For HfH2 (I4/mmm), the biaxial strain in the (001) plane is to be found at which the density comes to 11.67 g/cm³, with a tolerance of 0.01 g/cm³. The runs are done with PBEsol in the unnamed plane-wave code. No settings other than -1.6, -0.8, 0, +0.8 and +1.6 % are accessible for the runs.

The first run is made at -0.8 %, and 11.85 g/cm³ is obtained. Because stretching a crystal usually lowers its density, a value that is too high indicates on which side the next setting should lie. The setting 0 % was taken and yielded 11.79 g/cm³.

The linear estimate from the last two runs is about +1.60 %. At +1.6 %, the closest setting available, 11.67 g/cm³ is obtained. The target of 11.67 g/cm³ is reached within the tolerance. No further settings were tried.

All runs described above are listed in the table below, in the order in which they were carried out.

```
strain (%)	density (g/cm³)
-0.8	11.85
0	11.79
1.6	11.67
```